Task: find the biaxial strain in its plane that gives PtS2 (single layer) a film height of 2.31 Å, within 0.01 Å. The answer comes from PBE calculations done in CP2K. Runs can only be done at 0, +1.2, +2.4 and +4.8 %.

The first setting is 0 %, and it gives 2.49 Å.

The result of the first run, taken at an end of the available settings, is too high. This leaves the settings on one side only. With +2.4 %, the calculation gives 2.40 Å.

A straight line through the last two points crosses the target at about +4.8 %. Of the available settings, +4.8 % is nearest. It gives 2.31 Å.

This result is close enough to the target, so no further run is needed.